At which strain along [001] under uniaxial stress does the uniaxial stress of MgZnO2 (P4mm) come to -4.247 GPa, within 0.400 GPa? This is determined with rigid-ion Morse in LAMMPS. Runs exist for -1.5, -0.75, +0.75 and +1.5 % and for no other setting.

The first run, at +0.75 %, gives 1.755 GPa.
The current value is too high, and more stretching needs more tensile stress. Accordingly, -1.5 % is tried next and yields -4.119 GPa.
The target of -4.247 GPa is thus met within tolerance, after two runs.